The question here: at what share of P replaced by N does the lattice parameter a of GaP (zinc blende) reach 5.03 Å, within 0.05 Å? We answer it with PBEsol calculations in SIESTA. Only the settings 0, 25, 50, 75 and 100 % can actually be computed here.

A first run at 25 % comes out at 5.24 Å. That is too high, and one run cannot tell us which way to go, so we try 75 % next. It gives 4.77 Å. A straight line through the last two runs reaches the target at about 47 %. The nearest available setting is 50 %, and it gives 5.00 Å. That is within the tolerance, so the search ends here after three runs.

All runs so far, listed in the order they were done:

| share replaced (%) | a (Å) |
|---|---|
| 25 | 5.24 |
| 75 | 4.77 |
| 50 | 5.00 |